## Selecting among crystals that contain arsenic by density

Calculations with the unnamed plane-wave code at the r2SCAN+rVV10 level are applied to 12 crystals that contain arsenic, one at a time, to find a crystal whose density is 4.268 g/cm³ within 0.090 g/cm³.

The following table records the mean atomic mass, already known for every candidate.

```
candidate           mean atomic mass (u)
Lu3SbAs4 (Pm-3m)                     118
As2Se (I4_1/amd)                      76
BAs (zinc blende)                     43
AlAs (zinc blende)                    51
SbAsSe4 (P4/mmm)                      85
GaAs3N4 (Pm)                          44
RhAsBr6 (P4/mmm)                      82
InAs (zinc blende)                    95
CsAsH4 (P4/mmm)                       35
Al2TlAs3 (P-3m1)                      81
Be2As3P (Cm)                          46
Nb2SnAs4 (P-42m)                      86
```

Earlier results for crystals that contain arsenic show that those with a higher mean atomic mass mostly have a higher density, and this trend guided the choice of candidates.

The first candidate is BAs, whose density comes out as 5.236 g/cm³.

Too high a result leads next to CsAsH4, whose mean atomic mass of 35 u is lower, and the calculation gives 4.326 g/cm³.

This value matches the target of 4.268 g/cm³ within the tolerance, so this crystal is the one sought.